**Tuning the strain normal to the plane of AlGa2In3As3P3 (P31m) through the biaxial strain in the (0001) plane**

For AlGa2In3As3P3 (P31m), we look for the biaxial strain in the (0001) plane that brings the strain normal to the plane to −0.426 %, allowing a deviation of 0.040 %, and we do so by running PBE calculations in the unnamed plane-wave code. In answering this, we are restricted to the settings at which a run can be made, namely -1, -0.5, +0.5 and +1 %.

Our first run is made at −0.5 % and returns 0.229 %. To correct a value that is too high, we use the fact that a crystal that is stretched in a plane usually gets thinner across it. It points to +0.5 % as the next setting, for which we find −0.225 %. A straight line through the last two runs reaches the target at about +0.94 %. The nearest available setting is +1 %, which gives −0.446 %. Since this is within the tolerance of the target, the search ends at this point.